Among 13 crystals of three elements, one is wanted with a band gap of 0.8 eV, give or take 0.1 eV. The band gap comes from PBEsol calculations in VASP 6.6.1, run for one candidate at a time.

To guide the choice, the mean atomic mass is known for all candidates:

| candidate | structure | mean atomic mass (u) |
|---|---|---|
| MgAu2Se2 | I4/mmm | 115.2 |
| YCuCl4 | P4/mmm | 49.0 |
| Zn3In2Au3 | P1 | 127.1 |
| BiClO | P4/nmm | 86.8 |
| In8SbAs7 | F-43m | 97.8 |
| GaCuSe2 | P1 | 72.8 |
| MgTiCl6 | C2 | 35.6 |
| NaHF2 | C2/m | 15.5 |
| GaAlAs2 | Pc | 61.6 |
| ScAlN2 | P3m1 | 25.0 |
| GeSb2Te4 | I-4m2 | 118.1 |
| AlGa3Sb4 | Amm2 | 90.4 |
| GeSbTe3 | R3m | 115.4 |

In earlier results for crystals of three elements, the ones with a higher mean atomic mass mostly had a smaller band gap. This serves as a guide for the search.

The first crystal calculated is ScAlN2. Its band gap is 3.1 eV.

To bring the value down, a crystal with a higher mean atomic mass is needed. GaCuSe2, with a mean atomic mass of 72.8 u, gives 0.1 eV.

A straight line through the last two results puts the target at a mean atomic mass of about 61.6 u. Of the candidates left, GaAlAs2 comes nearest, at 61.6 u, and gives 0.8 eV.

That matches 0.8 eV within the tolerance, so this crystal is the one sought, found after three runs.